Screening crystals of four elements by longitudinal speed of sound

We screen 17 crystals of four elements for a longitudinal speed of sound of 3.3 km/s, with a tolerance of 0.2 km/s. Each calculation uses PET-OMat-S in UPET 0.3.1 and treats a single candidate.

The following table gives the known mean atomic mass for all candidates.

| candidate | structure | mean atomic mass (u) |
|---|---|---|
| HfTiVN3 | P-3m1 | 53 |
| Pb6Te2SeS3 | P2/m | 139 |
| NaFeS2O8 | C2/m | 23 |
| Zn2CrAl3S8 | R-3m | 37 |
| In2Co6CN | Fm-3m | 61 |
| MnAlInCo | Imma | 64 |
| GaCu4Ag2Sn | Amm2 | 82 |
| Al5GaAs3P3 | P3m1 | 44 |
| Al2InAsP2 | P3m1 | 51 |
| ZrTiNb2B8 | Cmmm | 34 |
| B5SbAs3P | R3m | 43 |
| TiAlCoCu | P4mm | 49 |
| Ta4SeS3N4 | I4mm | 80 |
| CoNiCuPt | Pmmm | 94 |
| TiTaAlCo | Pmmm | 79 |
| TaCuRhRu | P4mm | 112 |
| SrCaAsI | Pmm2 | 82 |

The choice of candidates follows a trend in earlier results for crystals of four elements. There, a higher mean atomic mass mostly comes with a lower longitudinal speed of sound. Zn2CrAl3S8 is calculated first. The result is 6.5 km/s. The value lies above the target, so we move to a higher mean atomic mass. CoNiCuPt has 94 u and gives 4.6 km/s. By a linear estimate, the target corresponds to a mean atomic mass of about 133 u. Pb6Te2SeS3, at 139 u, is the nearest remaining choice. It yields 3.2 km/s. This lies within the tolerance, so this crystal is the one looked for.